We look for a crystal among 9 crystals that contain germanium with a transverse speed of sound of 2.52 km/s. A deviation of up to 0.09 km/s is accepted. Each candidate is calculated separately with VASP at the PBEsol level. Known values of mean atomic mass for the candidates:

```
candidate           mean atomic mass (u)
WSiGe (P4/mmm)                        95
SrNi2Ge2 (I4/mmm)                     70
Ir3Ge (I4/mcm)                       162
GeTe (rock salt)                     100
Nb2Co2SiGe (P-4m2)                    67
BeGeN2 (I-42d)                        27
Si2GeSnO8 (P2)                        31
Mg2TiGeO6 (R3)                        27
YTaGe2O8 (I-4)                        45
```

For crystals that contain germanium, earlier results link mean atomic mass and transverse speed of sound. As the mean atomic mass rises, the transverse speed of sound usually falls. The choice follows that link. First up is Nb2Co2SiGe, with a transverse speed of sound of 3.81 km/s. Since the value is too high, we look for a higher mean atomic mass. WSiGe has 95 u. It gives 3.93 km/s. With WSiGe, the value moved away from the target. This shows that the mean atomic mass is only a rough guide. Since the value is too high, we look for a higher mean atomic mass. Ir3Ge has 162 u. It gives 2.56 km/s. This crystal matches the target within the tolerance. The search is done.